Finding the strain along [001] under uniaxial stress that gives Cr3SiO8 (Pmmm) its wanted volume per atom

Calculations with PBE in Quantum ESPRESSO tell us at which strain along [001] under uniaxial stress the volume per atom of Cr3SiO8 (Pmmm) equals 9.39 Å³ within 0.01 Å³. The available runs use 0, +0.8, +1.6 and +2.4 %, and nothing lies in between.

A first run at 0 % returns 9.27 Å³.

So far the value is too low. We know that stretching a crystal usually gives it more volume. This points to +0.8 % as the next setting, and it yields 9.33 Å³.

Drawing a straight line through the last two results, we expect the target at about +1.60 %. The closest setting we can use is +1.6 %, which yields 9.39 Å³.

This lies within the tolerance, so the search stops after three runs.

All runs from the steps above appear in the table below, in the sequence in which they take place.

| strain (%) | volume per atom (Å³) |
|---|---|
| 0 | 9.27 |
| 0.8 | 9.33 |
| 1.6 | 9.39 |